Using PBE in VASP, we search for the thickness of a film with (010) faces that gives TiSi (Cmmm) a density of states near the Fermi level of 0.774 states/eV per atom, within 0.005 states/eV per atom. At settings other than 6.3, 10.5, 14.6 and 18.8 Å, no runs could be done.

At 14.6 Å, the first calculation gives 0.688 states/eV per atom. This lies below the target. To find out which way to go, a second run is made at 6.3 Å, and it gives 0.772 states/eV per atom. This meets the target within the tolerance, which ended the search.